**Matching a target density within a set of crystals of three elements**

Objective: one of 14 crystals of three elements with a density of 2.54 g/cm³, to within 0.20 g/cm³. Method: PBE in VASP, one candidate per run. The candidates and their known mean atomic mass:

```
candidate         structure  mean atomic mass (u)
CaPtH2               P6/mmm                  59.3
Mg3Cd2Te3            P4/mmm                  85.1
HoAuCl4              P4/mmm                  84.0
AlGa2N3                P3m1                  34.7
K3AlO2                P-6m2                  29.4
MgBe3S4               P-43m                  22.4
Sc2BeTe4              P-6m2                  87.0
TlSnH3     cubic perovskite                  65.2
SmAgTe2                R-3m                 128.4
ZnBe3Se4               Pmm2                  51.0
Al2BP3               P6_3mc                  26.3
Be2CdS2               P-6m2                  38.9
RbNaP3             P6_3/mmc                  40.3
Be3Te2Se               F222                  60.2
```

The selection is guided by earlier results for crystals of three elements: in these, mean atomic mass and density mostly increase together. The first candidate, SmAgTe2, gives a density of 7.04 g/cm³. This is above the target, so the next candidate has a lower mean atomic mass: ZnBe3Se4, with a mean atomic mass of 51.0 u. It gives 4.50 g/cm³. Since the result is too high, the next candidate has a lower mean atomic mass. MgBe3S4, with 22.4 u, gives 2.26 g/cm³. The last two points, taken as linear, give a mean atomic mass of about 26.0 u for the target. The nearest remaining candidate, Al2BP3 with 26.3 u, gives 2.45 g/cm³. The crystal therefore matches the target of 2.54 g/cm³ within tolerance, after four runs.